The task is to find the biaxial strain in the plane normal to [001] that gives PbS (Cmcm) a volume per atom of 25.85 Å³ within 0.08 Å³. Each run is an r2SCAN+rVV10 calculation in the unnamed code. Runs are restricted to the following settings: -3.75, -1.57, 0, +0.61 and +3.9 %.

At +0.61 %, the first calculation gives 26.00 Å³. So far the value is too high. The next setting follows from the fact that stretching a crystal usually gives it more volume, which points to -1.57 %. Its result is 25.31 Å³. Drawing a straight line through the last two results gives roughly +0.14 %. The next run is at 0 %, the nearest available setting, and gives 25.80 Å³. The value is acceptably close to 25.85 Å³, so no further runs are needed.